The extinction coefficient at 193 nm of GaInSbAs (P2) is to be brought to 2.70, within 0.01. The required share of In replaced by Al is found by runs with TASK, done in VASP. Before these calculations, the structures had been relaxed with PBEsol. Runs are possible only at 0, 33.3, 66.7 and 100 %.

First, 0 % is tried. It gives 2.43. Too low a value was returned by the first run. That run had been made at an extreme setting. For this reason the remaining candidates all lie on one side, and 66.7 % is taken next. The result is 2.62. The target is placed at about 95 % by a straight line through the last two runs. The run at 100 %, the nearest setting, gives 2.70. With this, the tolerance is met after three runs. No further runs are made.